Calculations with VASP, using PBE, are employed to determine the biaxial strain in the (10-10) plane at which the mean nearest-neighbour distance of In3NiAg (P3m1) equals 2.733 Å to within 0.001 Å. Calculations are, however, available only at -0.5, 0, +0.5 and +1 %, so the answer must be drawn from these settings alone.

The first run, at +1 %, gives 2.754 Å. 0 % is the setting taken next. The reasoning is straightforward: the value is at present too high, and stretching a crystal usually moves its atoms apart. At 0 % the calculation gives 2.743 Å.

A linear estimate from the last two points places the target near -0.91 %, so the next run is at -0.5 %, the closest setting available. It gives 2.733 Å. After three runs, the setting -0.5 % yields 2.733 Å, which satisfies the target of 2.733 Å.